Among 14 crystals that contain nitrogen, a crystal with a shear modulus of 81 GPa (tolerance 5 GPa) is sought. Each candidate is calculated separately with PET-OMAD-S in UPET.

For each candidate, the formation energy from earlier calculations is as follows.

```
candidate    structure  formation energy (eV/atom)
Hf3Sn3N8          R-3m                     -0.8403
Ta4Nb2N3          C2/m                     -1.0847
Hf3NbN4           Cmmm                     -1.7562
Ta2WN3             P-6                     -0.9689
Al2Ga3InN6       P-4m2                     -0.7685
ZrTi2Mo2N5        C2/m                     -1.3070
TaNb3As2N2          Cm                     -0.8115
YGa2N3           I-4m2                     -0.7990
NaLiAsPN4          I-4                     -0.4492
Al6P5N            P31m                     -0.6466
Ti2VCN2          P-3m1                     -1.3869
Sc2Al3Ga2N7         Cm                     -1.1657
Sc5InN6           P2/m                     -1.7037
YSc3GaInN6          Cm                     -1.2995
```

In earlier results for crystals that contain nitrogen, crystals with a higher formation energy mostly had a lower shear modulus, and this is used to direct the search.

For Sc5InN6, the first crystal calculated, the shear modulus comes out as 136 GPa. Since the value exceeds the target, the search moves to a higher formation energy. Sc2Al3Ga2N7, at -1.1657 eV/atom, gives 150 GPa. For Sc2Al3Ga2N7, the deviation from the target increased, against the expected tendency. This shows that formation energy is not the only factor. The search proceeds. Since the value exceeds the target, the search moves to a higher formation energy. Al6P5N, at -0.6466 eV/atom, gives 43 GPa. Assuming a linear relation between the last two points gives -0.8310 eV/atom. The remaining candidate closest to this in formation energy is Hf3Sn3N8 (-0.8403 eV/atom). Its value is 85 GPa. The result agrees with the target of 81 GPa within the tolerance. This crystal is therefore the one sought, found after four runs.